I used PBE in VASP to find which of 11 crystals of the CsCl type reaches a Drude plasma energy of 4.540 eV. The tolerance was 0.100 eV, and each run covered one candidate. I looked up the Fermi velocity for each candidate in earlier calculations. The table below lists them.

```
candidate  mean Fermi velocity (×10⁵ m/s)
YHg                                 3.601
MgPd                                7.900
NiMo                                3.246
BaHg                                6.325
MgNi                                4.776
MnAl                                2.617
CaLi                                5.467
BaCd                                5.927
TaW                                 6.704
BaZn                                5.982
MnGa                                2.899
```

For crystals of the CsCl type, earlier results link the two properties. Those with a higher Fermi velocity mostly have a higher Drude plasma energy. I picked candidates on that basis. The search began with MgPd. That gives 7.556 eV. Too high, so I picked NiMo, whose Fermi velocity is lower at 3.246 ×10⁵ m/s. Its result is 6.541 eV. The value is too high. Next came MnAl, with a lower Fermi velocity of 2.617 ×10⁵ m/s. That gives 4.608 eV. That matches the target of 4.540 eV. The search ends with this crystal, after three runs.